Calculations with UPET at the PET-MAD-S 1.6 level are used to find the biaxial strain in the (10-10) plane at which Li3N (P6/mmm) has a density of 1.258 g/cm³ ± 0.006 g/cm³. The permitted settings are -3, -1.5, 0, +1.5 and +3 %. No other values can be requested.

Starting value: 1.358 g/cm³ at -1.5 %. The current value is too high. Since stretching a crystal usually lowers its density, the next setting is 0 %, which gives 1.327 g/cm³. A straight line through the last two runs reaches the target at about +3.3 %. The nearest available setting is +3 %, which gives 1.260 g/cm³. This value meets the target within the tolerance, and the search is finished after three runs.